For SiC (R3m), which strain along [1-100] under uniaxial stress gives a mean nearest-neighbour distance of 1.8590 Å, within 0.0010 Å? I find out by running PBEsol calculations in VASP 6.6.1. I can only run the calculations at -3, -2, -1 and 0 %, so the answer must be picked from these settings.

Starting at 0 %, I obtain 1.8864 Å.

With the value too high, I look at what we know: stretching a crystal usually moves its atoms apart. This points me to -2 %, and that run gives 1.8673 Å.

Drawing a straight line through the last two results, I expect the target near -2.9 %. I run the closest available setting, -3 %, and get 1.8586 Å.

This meets the target of 1.8590 Å within the tolerance, and the search stops.